We want to find the biaxial strain in the (0001) plane at which CoO (R-3m) has an in-plane stress of −2.519 GPa, give or take 0.200 GPa. To do so, we run calculations with PBEsol in VASP. Only the following settings can be computed: -1, -0.5, +0.5 and +1 %.

A first calculation at +0.5 % yields 1.106 GPa. The value so far is too high. Since more stretching needs more tensile stress, the next setting to try is −1 %, on the side this points to. It gives −2.425 GPa. That result lies within the tolerance, and the search ends here, after two runs.